Crystals that contain indium screened for a given minimum direct gap

Among 15 crystals that contain indium, we looked for a crystal with a minimum direct gap of 1.37 eV, within 0.06 eV. Each candidate was calculated separately with PBE in SIESTA.

Earlier calculations had given the mean nearest-neighbour distance for every candidate. The values were as follows.

```
candidate	structure	mean nearest-neighbour distance (Å)
AlInAs2	P-4m2	2.5487
AlInAsN3	P2_1	1.9395
HfIn2GeO7	Cm	1.9200
MgZn2In2O6	R3m	2.0304
AlGa2InP4	Pm	2.4164
ScAl2In3N6	Cm	2.0074
ScGaInN3	I4mm	2.1463
Al2GaIn2N5	C2	1.9732
Sc2GaInS6	P-3m1	2.5384
GaIn3P4	R3m	2.5139
AlGaInP3	Cm	2.4188
Al3InSb2P2	R3m	2.5137
InBN2	R3m	1.7240
Al3In2As3P2	R3m	2.4877
AlInO3	Cm	1.9283
```

Among crystals that contain indium, earlier results indicated that the minimum direct gap was mostly smaller where the mean nearest-neighbour distance was larger. The search was guided by this.

The search began with HfIn2GeO7. Its minimum direct gap was calculated as 2.21 eV. That was too high, so a crystal with a larger mean nearest-neighbour distance came next: AlGa2InP4, whose mean nearest-neighbour distance was 2.4164 Å. It gave 1.26 eV. The value fell short of the target, so the search turned to a crystal with a smaller mean nearest-neighbour distance, ScGaInN3 at 2.1463 Å. The result was 0.75 eV. With ScGaInN3, the result moved away from the target although the rule of thumb suggested otherwise, so the mean nearest-neighbour distance was not the only factor at work. The search continued. With the result too low, we chose AlInO3, whose mean nearest-neighbour distance of 1.9283 Å was smaller. Its calculation gave 1.99 eV. From the last two results, a linear estimate pointed to a mean nearest-neighbour distance of about 2.0373 Å. Among the remaining candidates, MgZn2In2O6 was closest, with 2.0304 Å, and its result was 0.95 eV. Drawing a straight line through the last two results gave a mean nearest-neighbour distance of about 1.9892 Å for the target. We chose Al2GaIn2N5, whose mean nearest-neighbour distance of 1.9732 Å was nearest among those left, and obtained 1.41 eV. The calculation for Al2GaIn2N5 gave 1.41 eV, which met the target of 1.37 eV. In total, six runs were needed.